Among 8 crystals of space group Fm-3m that contain hydrogen, we look for an elastic constant C44 of 10 GPa, within 1 GPa. Calculations with PBEsol in VASP 6.6.1 handle one candidate at a time. The following table shows the volume per atom of each candidate. These values come from earlier calculations.

| candidate | volume per atom (Å³) |
|---|---|
| Cs2PtH6 | 19.3 |
| Sr2RuH6 | 11.8 |
| Rb2PtH6 | 16.6 |
| Cs2LiAlH6 | 14.3 |
| Mg2FeH6 | 7.1 |
| K2PtH6 | 14.5 |
| Na2PtH6 | 10.5 |
| Zn2FeH6 | 6.5 |

Among crystals of space group Fm-3m that contain hydrogen, a larger volume per atom usually goes with a lower elastic constant C44. The search uses this as a guide. The first candidate is Na2PtH6. Its elastic constant C44 comes out at 18 GPa. This is above the target. A candidate with a larger volume per atom should help, and Sr2RuH6 has one, at 11.8 Å³. Its result is 29 GPa. Against expectation, the result for Sr2RuH6 drifts away from the target. So the volume per atom is only part of the picture. The search carries on. We need to come down, so we choose Rb2PtH6, whose volume per atom is larger, at 16.6 Å³. This gives 8 GPa. The result falls short. We turn to a crystal with a smaller volume per atom: K2PtH6, at 14.5 Å³. Its result is 10 GPa. This crystal is the one the search was looking for.